We searched for the biaxial strain in the (0001) plane at which the volume per atom of NbSi2 (P6_422) equals 14.073 Å³ to within 0.040 Å³. All runs used PBEsol as implemented in VASP 6.6.1. Runs can be performed at -3.6, -2.4, -1.2 and 0 %, and at no other setting.

The first run, at -2.4 %, gave 13.814 Å³. So far the result is too low. It is known that stretching a crystal usually gives it more volume. The search therefore moves to 0 %. There the value is 14.373 Å³. The last two runs define a straight line that meets the target at roughly -1.3 %. The nearest setting we could use was -1.2 %, and it gave 14.087 Å³. This lies within the tolerance of the target value. No further runs are needed.